Which of 10 crystals of three elements has a density of 4.7 g/cm³, within 0.2 g/cm³? The density is calculated with mBEEF in VASP 6.6.1, one candidate at a time.

The candidates are listed with their known mean atomic masses:

| candidate | structure | mean atomic mass (u) |
|---|---|---|
| LaInSe3 | Pnma | 98 |
| La3InO | Pm-3m | 110 |
| LiGaS2 | I-42d | 35 |
| HfTi5Ge4 | P4/m | 71 |
| ScPdAs | half-Heusler | 75 |
| ZnSiAs2 | I-42d | 61 |
| Al2CS | P-4m2 | 25 |
| Ba2AuN | R3m | 121 |
| Sn4Se7S | R3m | 88 |
| BaTiO3 | P4mm | 47 |

The selection was guided by earlier results for crystals of three elements, according to which those with a higher mean atomic mass mostly have a higher density. First run, Al2CS: density 2.7 g/cm³. This is too low, so a crystal with a higher mean atomic mass is taken next: ZnSiAs2, with 61 u. It gives 4.7 g/cm³. This crystal is the one sought, and the search ends here.